**On the biaxial strain in the (001) plane required for a given mean nearest-neighbour distance of Co2Ni3Si10 (Immm)**

Calculations with PBEsol, performed in VASP 6.6.1, are used to determine the biaxial strain in the (001) plane at which Co2Ni3Si10 (Immm) attains a mean nearest-neighbour distance of 2.2930 Å, to within 0.0010 Å. The set of settings at which calculations were possible is limited to -1.2, 0, +1.2 and +2.4 %.

At 0 %, the initial run yields 2.2879 Å.

The value obtained so far is too low. Since stretching a crystal usually moves its atoms apart, the next run uses +2.4 %, which gives 2.2999 Å.

Drawing a straight line through the two most recent results suggests about +1.0 %. The run is therefore made at +1.2 %, the nearest available setting, and yields 2.2935 Å.

The target is thus reached within the tolerance, and the search ends here.